The aim is to find which of 11 crystals of space group P-3m1 that contain oxygen has an elastic constant C33 of 283 GPa, within 8 GPa. The elastic constant C33 is calculated for one candidate at a time with MACE-MPA-0 in MACE.

The table below lists the mean nearest-neighbour distance of each candidate as obtained in earlier calculations.

| candidate | mean nearest-neighbour distance (Å) |
|---|---|
| Ba3Ta2SnO9 | 2.20 |
| HfV2O6 | 2.04 |
| Zr2GeO6 | 2.11 |
| ScAl2BiO6 | 1.95 |
| ScBi3O6 | 2.28 |
| LuInCu2O4 | 1.95 |
| Pb3SO2 | 2.71 |
| LaAl2BiO6 | 1.98 |
| SrNbAl2O6 | 1.92 |
| Ba3HfTi2O9 | 2.19 |
| ZrPb2O6 | 2.27 |

For crystals of space group P-3m1 that contain oxygen, a larger mean nearest-neighbour distance has in earlier results usually been accompanied by a lower elastic constant C33. The next candidate was selected accordingly.

The first candidate is ZrPb2O6, with a calculated elastic constant C33 of 78 GPa. Since the result is too low, SrNbAl2O6 is chosen next for its smaller mean nearest-neighbour distance of 1.92 Å. Its calculated value is 307 GPa. Since the result is too high, ScAl2BiO6 is chosen next for its larger mean nearest-neighbour distance of 1.95 Å. Its calculated value is 289 GPa. Its value lies within the tolerance, and it is thus the crystal sought.